This entry finds the pressure at which the mean nearest-neighbour distance of SrO (rock salt) reaches 2.48 Å, within 0.01 Å. Calculations with PBEsol in VASP 6.6.1 supply each value. Only the settings 0, 4, 8, 12 and 16 GPa are available for this search.

The search begins at 0 GPa, which yields 2.57 Å. The value so far is too high. Since pressure usually brings the atoms closer together, the search moves to 4 GPa, which gives 2.53 Å. A straight line through the last two runs reaches the target at about 9.0 GPa. The nearest available setting is 8 GPa, and it gives 2.51 Å. The direction is right, the step too small. The next run, at 12 GPa, gives 2.48 Å. This meets the target of 2.48 Å within the tolerance, so no further run follows.

The runs above are summarized in the next table, in the order in which they took place.

| pressure (GPa) | mean nearest-neighbour distance (Å) |
|---|---|
| 0 | 2.57 |
| 4 | 2.53 |
| 8 | 2.51 |
| 12 | 2.48 |